Task: among 11 films with (11-20) faces, find one with a surface energy of 0.41 J/m², within 0.05 J/m². Each candidate is calculated separately with r2SCAN in VASP. For each candidate, the mean nearest-neighbour distance was obtained in earlier calculations. The values are collected here.

```
candidate           crystal structure   film  mean nearest-neighbour distance (Å)
BaPt(11-20)                 NiAs type  5.0 Å                                2.898
ZnCdO2(11-20)                    P3m1  6.8 Å                                1.971
GaInTe2(11-20)                   R-3m  4.3 Å                                2.872
AuPt(11-20)                   WC type  7.0 Å                                2.664
Al4CuRu(11-20)                   R-3m  4.1 Å                                2.430
Ag3Pd(11-20)                    P-6m2  5.6 Å                                2.746
Ge3Sn2Te4Se(11-20)                R3m  6.4 Å                                2.688
MgCdS2(11-20)                    R-3m  3.8 Å                                2.414
Pb5Se2S3(11-20)                  R-3m  8.5 Å                                2.774
GaP(11-20)                   wurtzite  5.7 Å                                2.324
TiSiC2(11-20)                    P3m1  8.1 Å                                1.876
```

Earlier results for films with (11-20) faces show that those with a larger mean nearest-neighbour distance mostly have a lower surface energy, and this guides the choice.

The first candidate is GaInTe2(11-20), with a surface energy of 0.15 J/m². Since the result is too low, we pick a crystal with a smaller mean nearest-neighbour distance, namely Ag3Pd(11-20) (2.746 Å), and get 1.22 J/m². With the value above the target, Pb5Se2S3(11-20) is chosen for its larger mean nearest-neighbour distance of 2.774 Å. It yields 0.29 J/m². Here the search comes to an end without finding a suitable crystal. Based on the results and on the rule used to choose candidates, a mean nearest-neighbour distance between 2.746 Å and 2.774 Å would be needed, but none of the untried candidates has one. For reference, the closest result was for Pb5Se2S3(11-20), at 0.29 J/m².